Progress on matching a set band gap among crystals that contain germanium

We have been working through 11 crystals that contain germanium to find one with a band gap of 2.88 eV, within 0.10 eV, by calculating the band gap of each candidate in turn with RPBE in GPAW 26.7.0. All calculations start from structures that had previously been relaxed with PBEsol. The table below gives the mean atomic mass of each candidate, which was known before the search began.

<table>
<tr><th>candidate</th><th>mean atomic mass (u)</th></tr>
<tr><td>HfGeN2 (P4/mmm)</td><td>70</td></tr>
<tr><td>Hf3Si2GeN8 (Pm)</td><td>55</td></tr>
<tr><td>Mn3Ge (Pm-3n)</td><td>59</td></tr>
<tr><td>RuGePb2O6 (I4/m)</td><td>68</td></tr>
<tr><td>Ge2N2O (Cmc2_1)</td><td>38</td></tr>
<tr><td>Ge2SnN4 (P2_1/m)</td><td>46</td></tr>
<tr><td>Nb2GeO6 (R3)</td><td>39</td></tr>
<tr><td>Ge5SnN8 (Pm)</td><td>42</td></tr>
<tr><td>Si3GeSn2 (Imm2)</td><td>66</td></tr>
<tr><td>Mg4Hf2SiGeN8 (P1)</td><td>42</td></tr>
<tr><td>GeBiSbTe4 (I-4m2)</td><td>131</td></tr>
</table>

Among crystals that contain germanium, a higher mean atomic mass has generally gone together with a smaller band gap in earlier results, so the search was steered accordingly.

A first calculation, for Nb2GeO6, yielded a band gap of 2.01 eV. With the value below the target, we moved to Ge2N2O, whose mean atomic mass of 38 u is lower, and found 2.96 eV. That matches the target of 2.88 eV, and the search was complete.